We search 10 crystals that contain magnesium for a minimum direct gap of 3.715 eV within 0.100 eV, running HSE06 in VASP for one candidate after another. Known values of formation energy from earlier calculations are collected here for all candidates.

| candidate | structure | formation energy (eV/atom) |
|---|---|---|
| MgZnS2 | P3m1 | -1.23 |
| KLiMgTe2 | I-4m2 | -1.17 |
| MgZnSe2 | Pmc2_1 | -1.13 |
| Mg2AsP7 | P1 | -0.36 |
| Mg2SiSnAs4 | I-4 | -0.41 |
| KMg4As2P | P4/mmm | -0.75 |
| MgZn2O3 | P-3m1 | -1.90 |
| MgHfN2 | I4_1/amd | -1.63 |
| MgSn2Pb2Se5 | Imm2 | -0.65 |
| MgGeSb2 | I-42d | -0.13 |

For crystals that contain magnesium, earlier results link a higher formation energy to a smaller minimum direct gap in most cases. This trend guides which candidate is tried next. The search begins with KMg4As2P, whose minimum direct gap is 2.009 eV. Too low. The next candidate, MgHfN2, has a lower formation energy of -1.63 eV/atom and gives 1.805 eV. Contrary to the rule of thumb, MgHfN2 moved the result away from the target. The formation energy alone does not decide. Since the value is too low, we choose MgZn2O3, whose formation energy is lower at -1.90 eV/atom. The result is 3.662 eV. This crystal meets the target of 3.715 eV within tolerance, so the search stops.